The volume per atom of Li4HgGeO4 (C2/m) should come to 10.0 Å³, within 0.1 Å³. Calculations in SevenNet 0.13.0 with SevenNet-0 show at which pressure this happens. Runs are possible only at 0, 3, 6 and 12 GPa.

The first try uses 0 GPa and yields 11.3 Å³. The current result is too high. It is known that pressure lowers the volume per atom. This points to 6 GPa, which gives 10.5 Å³. The last two runs, joined by a straight line, point to about 9.7 GPa. The next run, at 12 GPa, the nearest available setting, gives 10.0 Å³. With this result inside the tolerance, the search ends. It takes three runs in all.